Finding a crystal with a chosen work function among films that contain zinc

Using PBE in SIESTA, we calculate the work function of 9 films that contain zinc one after the other until one of them comes within 0.04 eV of 3.29 eV. We start from results that are already available. Earlier calculations give the following values of mean nearest-neighbour distance for the candidates.

```
candidate         crystal structure                     film  mean nearest-neighbour distance (Å)
Zn3Ge(100)                   I4/mmm                    6.0 Å                                2.761
Mg15Zn2Ag3(0001)                  –  12 Å, Zn at the surface                                3.007
Ti2ZnPt(110)                   P4mm                    4.6 Å                                2.596
ScTaZnPt(110)                     –   9 Å, Ta at the surface                                2.673
ZnAu2Pd3(11-20)                   –   8 Å, Zn at the surface                                2.687
ZnPt(001)                         –   7 Å, Pt at the surface                                2.575
Zn2Hg3(101)                       –  12 Å, Zn at the surface                                2.934
La2ZnAu(110)                 P4/mmm                    5.4 Å                                3.063
Zn3CdPt2(001)                     –   7 Å, Cd at the surface                                2.564
```

In films that contain zinc, as earlier results show, the work function mostly decreases as the mean nearest-neighbour distance becomes larger. This served as our guide in the search.

1. Our first candidate, ScTaZnPt(110), gives a work function of 4.02 eV.
2. The result is above the target. We therefore pick Zn2Hg3(101), whose mean nearest-neighbour distance is larger at 2.934 Å, and obtain 3.30 eV.

This is the crystal we were looking for, so the search ends here.